The task is to find the pressure at which ZnNiPCl (I-4m2) has a mean nearest-neighbour distance of 2.309 Å. A deviation of 0.002 Å is allowed. Each run is a calculation with PET-OMAD-S, done in UPET. Only the following settings can be computed: 0, 1.5, 3 and 6 GPa.

At 6 GPa, the first calculation gives 2.290 Å. We have a value that is too low. It is known that pressure usually brings the atoms closer together. This points to 3 GPa as the next setting. That run gives 2.308 Å. The target of 2.309 Å is reached within the tolerance. The search ends after two runs.